The task is to find the pressure that brings the volume per atom of K2TeBrF6 (Fm-3m) to 20.80 Å³ within 0.10 Å³. To this end, calculations were performed with MACE-MPA-0 in MACE 0.3.16. It should be noted that results can be obtained only at 0, 1, 2, 3 and 4 GPa.

The initial run was made at 2 GPa and produced 21.36 Å³.

It is established that pressure lowers the volume per atom. Given that the value so far is too high, the next setting to examine is 3 GPa, and its result is 20.81 Å³.

This value agrees with the target of 20.80 Å³ within the tolerance, and the search ends here.